At which pressure does the linear thermal expansion coefficient at 300 K of ScAl3 (Cu3Au type) reach 10.2 ×10⁻⁶/K, within 0.3 ×10⁻⁶/K? Calculations with PBEsol in VASP answer this. Runs could be performed at 0, 5, 10, 15 and 20 GPa and at no other settings.

A first calculation at 0 GPa gives 12.5 ×10⁻⁶/K. With the first run placed at the extreme end of the range and its result too high, the search could only move in one direction. 10 GPa was therefore tried next, giving 8.3 ×10⁻⁶/K. On a straight line through the two latest results, the target falls at about 5.5 GPa, and the run at 5 GPa, the nearest available setting, gives 10.0 ×10⁻⁶/K. Since this is within the tolerance of the target value, the search was complete after three runs.

The runs described above are collected in the table below, in the order in which they were carried out.

```
pressure (GPa)  linear thermal expansion at 300 K (×10⁻⁶/K)
0                                                      12.5
10                                                      8.3
5                                                      10.0
```